The question was at which biaxial strain in its plane the ionisation energy of LiBr (single layer) reaches 7.186 eV, to within 0.006 eV. I've tried to answer it with PBE+D4 calculations in VASP 6.6.1. Bear in mind that the only settings available for runs are 0, +0.8, +1.6 and +3.2 %.

The first run, at +0.8 %, gave 7.279 eV.

That is above the target. To see which way the value moves, a second run was needed, and at 0 % it gave 7.314 eV.

A linear estimate from the last two points puts the target at roughly +2.93 %, so the next run was at +3.2 %, the closest available setting, giving 7.184 eV.

That falls within the tolerance, so no further runs were needed.